## Search among films with (100) faces that contain oxygen for a given electron affinity

Which of 12 films with (100) faces that contain oxygen has an electron affinity of 4.12 eV, within 0.20 eV? Candidates are calculated one after another with PBEsol, run in GPAW. Prior to these calculations, all structures had been relaxed with PBE. Earlier calculations give the following values of band gap for the candidates.

| candidate | crystal structure | film | band gap (eV) |
|---|---|---|---|
| MgTaNbO6(100) | P4_2nm | 9.5 Å | 2.6 |
| CdSO4(100) | Pmn2_1 | 6.6 Å | 2.7 |
| ZrGeO4(100) | I-4m2 | 5.8 Å | 2.5 |
| TiSiO4(100) | Cmmm | 6.3 Å | 3.0 |
| HfO2(100) | P4_2/nmc | 9.0 Å | 3.1 |
| GeSnO4(100) | Cmmm | 9.8 Å | 0.5 |
| ZrTiO4(100) | I-4m2 | 7.8 Å | 2.8 |
| MgCu2O3(100) | Pmmn | 8.1 Å | 0.2 |
| Y2Si3N4O3(100) | P-42_1m | 7.6 Å | 1.4 |
| TiSnO4(100) | Cmmm | 10.0 Å | 0.8 |
| ZrO2(100) | – | 7 Å, O at the surface | 3.4 |
| CsClO3(100) | Pmn2_1 | 13.1 Å | 5.2 |

The choice was guided by earlier results for films with (100) faces that contain oxygen: where the band gap is larger, the electron affinity is mostly smaller. For TiSiO4(100), taken first, the electron affinity is 4.84 eV. The result is too high, so a crystal with a larger band gap is taken next: ZrO2(100), with 3.4 eV. It gives 4.02 eV. The crystal sought has been found.